## Finding the strain along [0001] under uniaxial stress that gives MoS2 (P6_3/mmc) a target band gap

We look for the strain along [0001] under uniaxial stress at which MoS2 (P6_3/mmc) has a band gap of 0.929 eV, within 0.007 eV, and run rVV10 calculations in Quantum ESPRESSO to find it. The crystal structures come from an earlier relaxation with HSE06+D3. A run is possible at 0, +0.75, +1.5 and +2.25 %, and at no setting in between or beyond.

Starting at +1.5 %, the calculation gives 0.982 eV. Since the value is too high and one run gives no direction, the next run goes to +0.75 %. It returns 0.943 eV. The direction is right but the step is too small. A run further on, at 0 %, gives 0.909 eV. No setting meets the target. The results at 0 % and +0.75 %, two neighbouring settings, bracket 0.929 eV, but neither lies within the tolerance. The closest is +0.75 %, with 0.943 eV, and a straight line between the two results reaches the target at about +0.44 %.